We vary the strain along [001] under uniaxial stress for ZrHfTiGeO8 (I-4). The goal is a minimum direct gap of 3.454 eV, within 0.003 eV. The calculations use optB88-vdW in CP2K. Before these calculations, all structures were relaxed with PBEsol. The calculations can be done only at -1.5, -0.75, 0, +0.75 and +1.5 %.

We begin with 0 %. This gives 3.433 eV. This value is too low. One run does not show which way to go. So we make a second run at +1.5 %. It gives 3.459 eV. One result at 0 % and one at +1.5 % enclose the target. The next setting, +0.75 %, lies between them. It gives 3.446 eV. The settings +0.75 % and +1.5 % are neighbours. The target of 3.454 eV lies between their results. Neither result is within the tolerance. The closer one is +1.5 %, with 3.459 eV. A straight line between the two results reaches 3.454 eV at about +1.21 %.